## Lattice parameter a of Cd2Si2P3I3 (Cm) as a function of pressure

At which pressure does Cd2Si2P3I3 (Cm) attain a lattice parameter a of 20.8348 Å, within a tolerance of 0.0700 Å? Calculations with LDA in CP2K are used to answer this. Calculations are available only at the following settings: 0, 1, 2 and 4 GPa.

Starting at 4 GPa, the value obtained is 19.3640 Å. The present value is too low. As pressure usually shortens the lattice parameters, the appropriate next setting is 1 GPa. The calculation at this setting gives 20.4136 Å.

A linear estimate based on the last two results places the target near −0.2 GPa. The run is made at the closest available setting, 0 GPa, and yields 20.8446 Å. As this lies within the tolerance, the search terminates here.